## Search for a target band gap among films with (11-20) faces

The search seeks, among 8 films with (11-20) faces, one with a band gap of 0.364 eV to within 0.050 eV, calculating each candidate in turn with LDA in Quantum ESPRESSO. The table lists the mean nearest-neighbour distance of each candidate as obtained in earlier calculations.

| candidate | crystal structure | film | mean nearest-neighbour distance (Å) |
|---|---|---|---|
| Y2Ni2SiTe(11-20) | R3m | 6.4 Å | 2.4651 |
| GePb(11-20) | R-3m | 5.1 Å | 2.8091 |
| Zr2AlC(11-20) | P6_3/mmc | 8.2 Å | 2.2940 |
| MnCdTe2(11-20) | P-3m1 | 6.1 Å | 2.6752 |
| InN(11-20) | wurtzite | 5.2 Å | 2.0662 |
| YScAlN3(11-20) | P3m1 | 4.7 Å | 2.0371 |
| ScAlO3(11-20) | R3c | 10.1 Å | 1.8837 |
| InBP2(11-20) | R3m | 3.6 Å | 2.0199 |

The choice is guided by earlier results for films with (11-20) faces, in which the band gap is mostly smaller where the mean nearest-neighbour distance is larger.

Calculation begins with GePb(11-20), whose band gap is 0.000 eV.

To raise the result, MnCdTe2(11-20), with a smaller mean nearest-neighbour distance of 2.6752 Å, is calculated next: 0.000 eV.

Since the value is too low, Zr2AlC(11-20) follows, with its smaller mean nearest-neighbour distance of 2.2940 Å. The result is 0.000 eV.

Too low, so the search turns to a smaller mean nearest-neighbour distance, choosing InN(11-20) (2.0662 Å), which gives 0.345 eV.

This crystal meets the criterion, and the search concludes after four runs.